Search over share of Ni replaced by Pd for a target mean nearest-neighbour distance of FeNiPt (Cm)

The aim was to find the share of Ni replaced by Pd that brings the mean nearest-neighbour distance of FeNiPt (Cm) to 2.615 Å, within 0.002 Å. I calculated it with PBE in the unnamed code. Calculations are possible at 0, 25, 50, 75 and 100 % only, and at no other setting.

The first run, at 75 %, gives 2.610 Å. This is below the target. To learn which way to go, I made a second run at 100 % and obtained 2.615 Å. The result meets the target of 2.615 Å within the tolerance, so the search ends after two runs.